At which strain along [110] under uniaxial stress does the transverse strain of LiLaZn4Ge4 (P4mm) reach -0.92 %, within 0.10 %? PBEsol calculations in SIESTA are used to find out. Runs are restricted to -3, -1.5, +1.5 and +3 %, with no intermediate settings possible.

At -3 %, the first calculation yields 1.01 %.

The search moves to -1.5 %, because the value is too high and a crystal that is stretched in one direction usually shrinks across it. The result there is 0.55 %.

A linear estimate from the last two points gives about +3.3 %. The closest setting available, +3 %, gives -0.89 %.

That matches the target of -0.92 % within the tolerance, and the search stops here.